# Determination of the biaxial strain in the (001) plane at which Si3GeO8 (P2/m) attains a prescribed minimum direct gap

For Si3GeO8 (P2/m), the biaxial strain in the (001) plane is sought at which the minimum direct gap amounts to 3.310 eV, with a tolerance of 0.030 eV. Calculations with WC in FLEUR MaX-R8.1 serve to find it. All calculations were performed on structures that had been relaxed with PBE beforehand. The settings open to calculation are restricted to -1, 0, +1 and +2 %.

At 0 %, the first run yields 3.473 eV. This exceeds the target, but one run alone does not reveal how the value responds to the setting. A second run at +1 % gives 3.291 eV. Since this falls within the tolerance, the search is complete, two runs having been made. If the runs are interpolated, exactly 3.310 eV corresponds to about +0.90 %.